## The biaxial strain in the (0001) plane at which Zr2Hf2C3N (R-3m) attains a prescribed density

The density of Zr2Hf2C3N (R-3m) is to be brought to 9.72 g/cm³, within 0.03 g/cm³, by choosing the biaxial strain in the (0001) plane. Calculations use PET-OMat-S in UPET 0.3.1. Only the settings -2.4, -1.2, 0, +1.2 and +2.4 % are available for calculation.

Run 1 is at +1.2 % and gives 9.57 g/cm³. The search has so far given a value that is too low. We used the fact that stretching a crystal usually lowers its density to choose the next setting. That setting is -1.2 %. The result is 9.90 g/cm³. A straight line through the last two runs reaches the target at about +0.1 %. The nearest available setting is 0 %, which gives 9.73 g/cm³. This is within the tolerance. The search is complete.